We search 13 crystals of space group Aem2 for a crystal with a formation energy of -0.80 eV/atom, accepting deviations up to 0.03 eV/atom. Each candidate is calculated separately with PBEsol in GPAW. The table below gives the known mean atomic mass of all candidates.

| candidate | mean atomic mass (u) |
|---|---|
| ZnCu2GeSe4 | 73 |
| CdAg2SiSe4 | 84 |
| GaAgTeS | 84 |
| CdGeAs2 | 84 |
| LiGaTeS | 59 |
| Mg2AlAgS4 | 39 |
| SrHfBi2Sb2 | 155 |
| ZnIn2S4 | 60 |
| MgIn2SnAs4 | 84 |
| AlIn3SbP3 | 73 |
| CuAg2AsSe4 | 84 |
| GaCuTeS | 73 |
| GaAuTeS | 107 |

In earlier results for crystals of space group Aem2, those with a higher mean atomic mass have mostly shown a higher formation energy too, and the selection of candidates relies on this.

The search starts with GaAgTeS, whose formation energy is calculated to be -0.31 eV/atom.

The result is above the target, so we continue with LiGaTeS, a candidate with a lower mean atomic mass (59 u), and obtain -0.74 eV/atom.

This is too high, so the next candidate should have a lower mean atomic mass. We choose Mg2AlAgS4, whose mean atomic mass is 39 u, and obtain -1.08 eV/atom.

With the target set at -0.80 eV/atom, the computed values and the rule behind the search indicate that the crystal sought should have a mean atomic mass somewhere between 39 u and 59 u. None of the untried candidates lies in that range, so the search ends after three runs. The result that came nearest was -0.74 eV/atom, obtained for LiGaTeS.